The aim was to find the biaxial strain in the (100) plane at which the density of HfNbC2 (P4/mmm) reached 10.468 g/cm³ within 0.020 g/cm³. This was determined from PBE calculations in VASP. The grid of settings comprised -1.6, -0.8, 0, +0.8 and +1.6 % only.

A first calculation was made at 0 % and gave 10.347 g/cm³.

The result was too low. It is known that stretching a crystal usually lowers its density. The search therefore moved to -1.6 %, and this run gave 10.587 g/cm³.

A straight line through the last two runs reached the target at about -0.81 %. The nearest available setting was -0.8 %, which gave 10.468 g/cm³.

With this result inside the tolerance, the search ended.